**The biaxial strain in the (001) plane at which HfCdAs2O8 (I-4m2) reaches a target band gap**

At which biaxial strain in the (001) plane does the band gap of HfCdAs2O8 (I-4m2) come to 2.628 eV, within 0.010 eV? Calculations with PBEsol in Quantum ESPRESSO are used to answer this. Calculations are available only at the following settings: -2.4, -1.6, -0.8 and 0 %.

A first calculation at 0 % gives 2.867 eV. The first run was made at a setting at one end of the range, and its value was too high, so only settings on one side remain. The next run therefore uses −0.8 %, which gives 2.795 eV. A straight line through the last two runs reaches the target at about −2.66 %. The nearest available setting is −2.4 %, which gives 2.635 eV. The result agrees with the target of 2.628 eV within the tolerance, so the search stops here.